Si2Ge (P-3m1): matching a target uniaxial stress by varying the strain along [1-100] under uniaxial stress

We searched for the strain along [1-100] under uniaxial stress that gave Si2Ge (P-3m1) a uniaxial stress of 3.6 GPa, within 0.4 GPa. The calculations used PBEsol in VASP. The answer had to come from runs at -2.4, -1.2, +1.2 and +2.4 %. Those were the only settings allowed.

At -2.4 %, the first run gave -3.7 GPa. So far the result was too low. It is known that more stretching needs more tensile stress. That pointed to -1.2 % as the next setting. The run gave -1.8 GPa.

Fitting a straight line to the last two points gave about +2.2 %. At +2.4 %, the nearest available setting, the value was 3.5 GPa. The target of 3.6 GPa was met at +2.4 %, with 3.5 GPa. That took three runs.